This exercise looks for a mean nearest-neighbour distance of 1.818 Å, within 0.040 Å, among 15 crystals that contain tin. Candidates are run one after the other with r2SCAN in the unnamed plane-wave code.

The following table gives the known mean atomic mass for each candidate.

```
candidate          mean atomic mass (u)
SiSn5N8 (Pm)                         52
Sr4GeSnO8 (C2/m)                     48
AuSn (NiAs type)                    158
GeSn (Imm2)                          96
Si2Ge3Sn (P3m1)                      65
ZrGe2SnO6 (Fm-3m)                    45
ZrHfSn2O6 (R3m)                      60
BaCaSn2O6 (Amm2)                     51
Ge2SnN4 (I-42d)                      46
MoSnO5 (Pmc2_1)                      42
Sn3N4 (P31c)                         59
NiAuSn4 (P4/mmm)                    122
CuAg2Sn (I-4m2)                      99
SnSiO4 (Pc)                          35
V5Sn (Cmmm)                          62
```

Among crystals that contain tin, a higher mean atomic mass has mostly gone with a larger mean nearest-neighbour distance in earlier results. The search uses this to choose candidates.

Starting with ZrGe2SnO6, we get 2.185 Å. This is too high, so the next candidate has a lower mean atomic mass: SnSiO4, with 35 u. It gives 1.725 Å. The last two results, joined by a straight line, point to a mean atomic mass near 37 u. Running MoSnO5, whose mean atomic mass of 42 u is the nearest among those left, gives 1.834 Å. This crystal is the one that was looked for, and the search ends.